# AlAs (zinc blende): pressure required for a specified bulk modulus

Calculations with PBEsol in Quantum ESPRESSO 7.5 are used to find the pressure at which AlAs (zinc blende) has a bulk modulus of 77 GPa, within 2 GPa. Calculations can be performed at 0, 2, 4 and 8 GPa only.

The first run, at 0 GPa, gives 72 GPa.
With the first run at an end of the range and its value too low, only one direction is left to explore. The workflow continues with 2 GPa: 80 GPa.
Between 0 GPa and 2 GPa the result passes the target of 77 GPa, but both values stay outside the tolerance and no further setting is available. The best result is 80 GPa, at 2 GPa. A straight line through the two results reaches the target at about 1.2 GPa.